This section follows a search for the biaxial strain in the (100) plane that gives Na4B2O5 (C2/c) a density of 2.418 g/cm³, within 0.005 g/cm³, the density being calculated with PBE in VASP. Only the settings -1, 0, +1 and +2 % are open to calculation, which means that the value in question has to be located within this fixed set.

We begin at 0 %, where the calculation gives 2.474 g/cm³. It is known that stretching a crystal usually lowers its density. With the current value too high, this fixes the side on which the search must continue, and the run with +1 % returned 2.444 g/cm³. The last two runs, joined by a straight line, suggest that the target is reached at about +1.9 %. We therefore take +2 %, the nearest setting, and obtain 2.415 g/cm³. This lies within the tolerance, and the search ends here.

A complete record of the runs, listed in the order of their execution, is given in the table below.

```
strain (%)  density (g/cm³)
0                     2.474
1                     2.444
2                     2.415
```